The question for Sn2SeS3 (R-3m) is at which share of Sn replaced by Ge its formation energy reaches -0.2803 eV/atom, within 0.0090 eV/atom. We answer it with LDA calculations in VASP. Runs exist for 0, 25, 50, 75 and 100 % and for no other settings, so the question has to be answered on this grid.

The first run, at 0 %, gives -0.4586 eV/atom. Since the first run, made at the end of the range, gave a value that was too low, every setting that could raise it lies on the same side. We take 25 % next and find -0.4062 eV/atom. The linear estimate from the last two runs is about 85 %. The nearest available setting is 75 %, and there the value is -0.3198 eV/atom. Drawing a straight line through the last two results, we expect the target near 98 %. We run the closest available setting, 100 %, and obtain -0.2833 eV/atom. This result is close enough to the target of -0.2803 eV/atom, and the search stops after four runs.

For reference, the runs described in this section are gathered below, listed in the order in which they were performed.

| share replaced (%) | formation energy (eV/atom) |
|---|---|
| 0 | -0.4586 |
| 25 | -0.4062 |
| 75 | -0.3198 |
| 100 | -0.2833 |